**Finding the biaxial strain in the (110) plane that gives TiSiC2 (P-4m2) the wanted mean nearest-neighbour distance**

Problem: at which biaxial strain in the (110) plane does the mean nearest-neighbour distance of TiSiC2 (P-4m2) reach 1.9321 Å, to within 0.0009 Å? We answer this with PBE calculations in CP2K. Keep in mind that calculations are available only at -3, -2, -1 and 0 %, so the answer has to be one of these settings.

We start at 0 % and obtain 1.9496 Å. So far the result is too high. Recall that stretching a crystal usually moves its atoms apart. Following that, we try -2 % next and obtain 1.9382 Å. Drawing a straight line through the last two results, we expect the target at about -3.1 %. The nearest setting we can use is -3 %, and it gives 1.9324 Å. This meets the target of 1.9321 Å within the tolerance, so no further runs are needed.